### Finding the pressure that gives LiZnP (half-Heusler) the wanted entropy at 298 K

The goal is an entropy at 298 K of 23.90 J/(K·mol of atoms) for LiZnP (half-Heusler), within 0.20 J/(K·mol of atoms). We change the pressure and calculate the entropy at 298 K with PBEsol, using VASP. The available settings are 0, 3, 6 and 12 GPa. No other values can be used.

First we calculate at 0 GPa. This gives 24.48 J/(K·mol of atoms). The result of the first run, at an end setting, is too high. This leaves settings on one side only. So 6 GPa is the next choice. It gives 22.50 J/(K·mol of atoms). We draw a straight line through the last two results. It meets the target at about 1.8 GPa. We run at 3 GPa, the closest setting we have, and get 23.39 J/(K·mol of atoms). We stop here. The target of 23.90 J/(K·mol of atoms) lies between the values from 0 GPa and 3 GPa, and no setting lies between them. Both values are outside the tolerance. 3 GPa comes closest with 23.39 J/(K·mol of atoms). Interpolation gives an estimate of about 1.6 GPa.